**Which of the films with (100) faces reaches a given electron affinity**

Which of 10 films with (100) faces has an electron affinity of 3.785 eV, within 0.070 eV? This is answered by calculating the electron affinity of one candidate at a time, with HSEsol in VASP. The crystal structures had been relaxed with r2SCAN before these calculations were made. Listed below is the band gap for each candidate, known from calculations carried out earlier.

| candidate | crystal structure | film | band gap (eV) |
|---|---|---|---|
| HfSiSe(100) | P4/nmm | 7.2 Å | 0.20 |
| HfTiO4(100) | I-4m2 | 7.8 Å | 4.57 |
| GaIn2SbAs2(100) | Imm2 | 8.6 Å | 1.57 |
| LaZnSbO(100) | P4/nmm | 4.2 Å | 1.25 |
| Al4InSb4P(100) | I-4 | 14.4 Å | 0.89 |
| SrBiIO2(100) | Cmcm | 5.9 Å | 3.62 |
| YSc2InN4(100) | I4/mmm | 11.6 Å | 1.90 |
| In3SbAsP(100) | Imm2 | 8.9 Å | 1.25 |
| GaIn4As5(100) | I-4 | 14.2 Å | 1.30 |
| MgZn3CdSe5(100) | Imm2 | 8.2 Å | 2.70 |

Among films with (100) faces, earlier results suggest that the electron affinity mostly falls as the band gap rises. The search uses this to choose the next candidate.

1. The search begins with YSc2InN4(100), which gives 2.397 eV.
2. To bring the result up, the search picks a crystal with a smaller band gap: HfSiSe(100) (0.20 eV). It gives 4.620 eV.
3. Drawing a straight line through the last two points gives a band gap of roughly 0.84 eV for the target, and the nearest remaining candidate, Al4InSb4P(100) (0.89 eV), yields 4.412 eV.
4. The last result is too high, so a crystal with a larger band gap is next: GaIn2SbAs2(100), whose band gap is 1.57 eV. It gives 3.738 eV.

The search stops here, since this crystal is the one that was looked for.